# Finding the strain along [0001] under uniaxial stress that gives InAg (P3m1) a chosen mean nearest-neighbour distance

The mean nearest-neighbour distance of InAg (P3m1) is to be brought to 2.895 Å, within 0.001 Å, by choosing the strain along [0001] under uniaxial stress. r2SCAN calculations in VASP are used. The possible settings are -0.8, 0, +0.8 and +1.6 %. Values between them were not calculated.

At 0 %, the first result is 2.905 Å. So far the value was too high. The search moved to -0.8 % because stretching a crystal usually moves its atoms apart. This run gave 2.895 Å. The value is within the tolerance of the target, so the search stopped.